In this section I try to find which of 11 crystals that contain aluminium has a maximum zone-centre phonon frequency without LO shift of 967.2 cm⁻¹ to within 30.0 cm⁻¹, calculating the maximum zone-centre phonon frequency without LO shift of one candidate after another with PET-OMAD-S in UPET.

The table below gives the volume per atom for each candidate, taken from earlier calculations.

```
candidate     structure  volume per atom (Å³)
Al5SbAs4            R3m                 24.06
Al3B3P2N4            Cm                 12.42
TiAlGa           I4_1md                 15.26
NbAlIr2          P4/mmm                 14.48
Al2In2P3N          Pmm2                 19.81
Al8As7P              Pm                 22.57
AlB2PN2            P3m1                  9.39
TaAl6W             C2/m                 15.17
Y3Mg2Al           P-3m1                 25.02
LiAlSi     half-Heusler                 17.10
AlInBN3            P3m1                 10.48
```

The choice of candidates was guided by earlier results for crystals that contain aluminium, which show that those with a larger volume per atom mostly have a lower maximum zone-centre phonon frequency without LO shift. The first calculation was done for Al5SbAs4, and the result is 369.8 cm⁻¹. Since the result is too low, I chose a crystal with a smaller volume per atom next, namely TiAlGa (15.26 Å³), and it gives 342.6 cm⁻¹. Contrary to the rule of thumb, the result for TiAlGa went away from the target, showing that the volume per atom is not all that counts, and so the search carries on. Because the last result is too low, AlB2PN2 was taken next, as its volume per atom of 9.39 Å³ is smaller, and the calculation gives 953.3 cm⁻¹. As this falls within the allowed deviation from 967.2 cm⁻¹, this crystal is the one that was sought, and the search stopped here.